I search for the biaxial strain in the (0001) plane that brings the minimum direct gap of LiNbF6 (R-3) to 5.46 eV ± 0.01 eV, calculating with PBEsol in VASP 6.6.1. The settings I can compute are limited to -3, -2, -1 and 0 %.

My first run is at 0 %. It gives 5.42 eV.

My first run used the setting at one end of the range, and its result came out too low. That leaves only settings on one side, so I ran -1 % next, which gives 5.46 eV. That is within the tolerance, so the search ends here.